This search looks for the share of Sr replaced by Ca at which the density of K2Ba3Sr3 (R3m) hits 2.36 g/cm³ to within 0.01 g/cm³, using PET-OMAD-S as implemented in UPET. Calculations can be done at 0, 33.3, 66.7 and 100 %, and at no other setting.

Our first setting is 66.7 %. It gives 2.46 g/cm³.

Above target. To learn which way the value moves, we run at 0 % as well and obtain 2.63 g/cm³.

Since the last step took us further off, the next setting is 100 %, on the opposite side. It yields 2.36 g/cm³.

That meets the target of 2.36 g/cm³ within the tolerance, so no further runs are needed.